Search for the pressure that gives SiGeSn2 (R3m) a target density

For SiGeSn2 (R3m), the pressure is varied until the density equals 5.141 g/cm³ within 0.005 g/cm³. All runs use GFN1-xTB in tblite. Calculations are possible at 0, 0.5, 1 and 1.5 GPa and at no other setting.

The search begins at 0 GPa, which gives 5.037 g/cm³. So far the result is too low. It is known that pressure raises the density. The next setting was therefore 1 GPa, which gave 5.109 g/cm³.

A straight line through the last two runs reaches the target at about 1.44 GPa. The nearest available setting, 1.5 GPa, gives 5.144 g/cm³. This result lies within the tolerance, so no further runs are needed. Total: three runs.